Candidates among crystals that contain molybdenum with a prescribed density of states near the Fermi level

Sought: a crystal among 12 crystals that contain molybdenum whose density of states near the Fermi level is 0.38 states/eV per atom, within 0.03 states/eV per atom. The density of states near the Fermi level is obtained with PBEsol in VASP, for one candidate at a time.

Values of the mean nearest-neighbour distance from earlier calculations are given below for all candidates.

| candidate | mean nearest-neighbour distance (Å) |
|---|---|
| MoGe (WC type) | 2.5579 |
| Hf3MoN4 (P-6m2) | 2.2096 |
| W3Mo (Cu3Au type) | 2.8225 |
| TiCo4Mo (F-43m) | 2.4359 |
| Zr3MoN4 (Cmmm) | 2.2367 |
| Fe2NiMo2Si4 (P3m1) | 2.3281 |
| Pt3Mo (I4/mmm) | 2.7325 |
| Ta3MoN2 (P3m1) | 2.1402 |
| Al2Fe3Mo3 (R-3m) | 2.4836 |
| TiNbMoC2 (R3m) | 2.1174 |
| AgMo3 (Cu3Au type) | 2.7918 |
| AlPt2Mo (Pmm2) | 2.6867 |

Earlier results for crystals that contain molybdenum show that those with a larger mean nearest-neighbour distance mostly have a higher density of states near the Fermi level. This was used to guide the choice of candidates. The search begins with Hf3MoN4, which gives 0.51 states/eV per atom. Since the value is too high, a candidate with a smaller mean nearest-neighbour distance is chosen. TiNbMoC2 (2.1174 Å) gives 0.36 states/eV per atom. The target of 0.38 states/eV per atom is matched within the tolerance by this crystal, and the search was closed after two runs.